At which pressure does the minimum direct gap of Zr3HfO8 (R-3m) reach 3.71 eV, within 0.01 eV? I answer this with PBEsol calculations in VASP 6.6.1. The geometries come from an earlier relaxation with PBE. The settings I can compute are limited to 0, 2.5, 5 and 7.5 GPa.

Run one, at 5 GPa: 3.67 eV. Too low so far. I probe 7.5 GPa to see which way the value moves, and obtain 3.70 eV. It matches the target of 3.71 eV within the tolerance. Search complete.